Target: a change in volume per atom of −3.82 % for Sr2ZrHfO6 (P4/mmm), within 0.20 %. The setting varied is pressure, and each run uses PET-MAD-S 1.6 in UPET. The choice of setting is confined to 2, 4, 6 and 8 GPa.

First run: −3.37 % at 6 GPa. Too high, but a single run cannot show which way to go. A second run at 8 GPa gives −4.37 %. Neither 6 GPa nor 8 GPa, adjacent among the available settings, lands within the tolerance of the target value, though −3.82 % lies between their results. Closest: 6 GPa, giving −3.37 %. Interpolating linearly gives roughly 6.9 GPa.